The question taken up next concerns Rh (fcc): which thickness of a film with (111) faces gives it a mean nearest-neighbour distance of 2.6484 Å, to within 0.0009 Å? It is settled by calculations with PBEsol in Quantum ESPRESSO. Calculations are available at 6.6, 10.9, 15.3 and 19.7 Å and at no other settings.

Starting at 6.6 Å gives a value of 2.6303 Å.

The first run was placed at one end of the range of settings, and its result came out too low. Only settings on one side are left to try, so the search moves to 10.9 Å, which gives 2.6490 Å.

With this result inside the tolerance, the search stops here, having taken two runs.